This search concerns Al3GaO6 (Cm): which biaxial strain in the (100) plane gives a band gap of 3.56 eV, within 0.02 eV? Each run is an LDA calculation in CP2K 2026.2. These calculations start from structures that had already been relaxed with PBE. Only the settings -2, -1, 0, +1 and +2 % are available, so the search is limited to these values.

At +2 %, the first result is 3.29 eV.
The value from the first run, made at the extreme setting, is too low. With only one direction left, we take +1 % next. The result is 3.38 eV.
The linear estimate from the last two runs puts the target near −1.0 %. We run at −1 %, the closest setting available, and get 3.57 eV.
This is within the tolerance, so the search ends here.